## Ca2Ni2O5 (P4/mmm): adjusting biaxial strain in the (110) plane to reach a set volume per atom

To find the biaxial strain in the (110) plane at which the volume per atom of Ca2Ni2O5 (P4/mmm) comes to 11.548 Å³ within 0.030 Å³, we ran HSE06 calculations in the unnamed code. Only the settings 0, +1.2, +2.4 and +3.6 % were available for the runs.

A first run was made at 0 % and gave 10.936 Å³. Because stretching a crystal usually gives it more volume and the last result was too low, the next setting followed directly: +1.2 %. Its run gave 11.135 Å³. The last two runs, joined by a straight line, pointed to about +3.7 %. The next run was at +3.6 %, the nearest available setting, and gave 11.543 Å³. This was close enough to 11.548 Å³, which ended the search after three runs.